### Searching crystals of three elements for a target band gap

Among 12 crystals of three elements, I want one whose band gap is 3.43 eV, within 0.10 eV. I run LDA in the unnamed code, one candidate after another.

The mean atomic mass of each candidate is already known:

| candidate | structure | mean atomic mass (u) |
|---|---|---|
| SrHfO3 | P4mm | 62.8 |
| Hg3Se2S | P3m1 | 132.0 |
| BaPtP | P2_13 | 121.1 |
| Ag3SI | R3 | 96.5 |
| BaCeO3 | R-3c | 65.1 |
| BaTiO3 | cubic perovskite | 46.6 |
| RbCdF3 | cubic perovskite | 51.0 |
| CaTiO3 | Imma | 27.2 |
| GaAlN2 | Cm | 31.2 |
| K2CO3 | P6_3/mmc | 23.0 |
| RbCaH3 | cubic perovskite | 25.7 |
| BaSnO3 | cubic perovskite | 60.8 |

Earlier results for crystals of three elements show that those with a higher mean atomic mass mostly have a smaller band gap. I use this to choose candidates. Starting with Hg3Se2S: 0.00 eV. That is below the target. Next is GaAlN2, with a lower mean atomic mass of 31.2 u. Result: 3.16 eV. Below target. The next choice is K2CO3, with a lower mean atomic mass of 23.0 u, giving 3.43 eV. This is the crystal I was looking for.